To find the pressure that brings the Drude plasma energy of TiH2 (I4/mmm) to 3.31 eV (within 0.01 eV), I ran a series of PBEsol calculations with SIESTA. For this one, runs can be done at 0, 2.5, 5 and 7.5 GPa and nowhere in between.

The first run, at 0 GPa, gives 3.20 eV. The first run already used the setting at the end of the range, and the value came out too low. That leaves only the settings on one side to try, so the next run was 5 GPa. It gave 3.31 eV. The result is within the tolerance around the target, which ends the search after two runs.